The workflow varies the number of layers for SnO (Pmn2_1). It stops when the calculated ionisation energy is within 0.020 eV of 5.224 eV. All runs use r2SCAN+rVV10 in the unnamed plane-wave code. Calculations are restricted to the settings 1, 2, 3 and 4 layers.

The search starts at 3 layers. The result is 5.312 eV. The value is too high. One run is not enough to know which way to go. A second run at 4 layers provides this. It gives 5.230 eV. The result matches the target of 5.224 eV within the tolerance. No further runs are needed.